For Si (diamond), the ionisation energy should come to 5.247 eV, within 0.010 eV, and the task is to find the thickness of a hydrogen-capped film with (111) faces that does this. Calculations are made with HSE06@PBE in GPAW 26.7.0. Structural relaxation was done beforehand with r2SCAN. The calculations can be set up at 6.3, 9.4, 12.6 and 15.7 Å, and at no other settings.

I start at 15.7 Å, which gives 5.043 eV.

The starting point was the extreme setting, and the value it produced was too low. Because no setting lies further out, the remaining candidates are all on one side. Running 12.6 Å gives 5.080 eV.

Still short of the target in the same direction. The run at 6.3 Å gives 5.252 eV.

This meets the target of 5.247 eV within the tolerance, which ends the search.